This section describes a search among 8 crystals of space group P6_122 for a density of 2.078 g/cm³, with a tolerance of 0.100 g/cm³. Calculations are performed with PBE in the unnamed plane-wave code, one candidate at a time. The mean atomic mass of each candidate is already known and is listed in the following table.

| candidate | mean atomic mass (u) |
|---|---|
| BP | 21 |
| Si | 28 |
| Pd | 106 |
| Sn | 119 |
| P | 31 |
| ZnO | 41 |
| Ge | 73 |
| C | 12 |

Among crystals of space group P6_122, earlier results show that the density is mostly higher where the mean atomic mass is higher. The candidates are chosen with this in mind.

1. The first candidate is Sn, for which a density of 5.479 g/cm³ is obtained.
2. This result is above the target, so a crystal with a lower mean atomic mass is taken next: Ge, whose mean atomic mass is 73 u. It gives 5.122 g/cm³.
3. A lower mean atomic mass is sought in the next candidate because the last result lies above the target. This leads to Si, with 28 u, which gives 1.983 g/cm³.

With this result inside the tolerance, the crystal is identified as the one sought, after three runs.